For YZn (CsCl type), I want to know at which biaxial strain in the (111) plane the strain normal to the plane equals −0.621 % to within 0.100 %. I run the unnamed code with LDA at a series of settings to find out. My runs are restricted to -2, -1, +1 and +2 %.

At −1 % I get 0.699 %. The value so far was too high. Since a crystal that is stretched in a plane usually gets thinner across it, I moved to +1 %, on the side this points to, and obtained −0.637 %. This meets the target within the tolerance, so I concluded the search after two runs.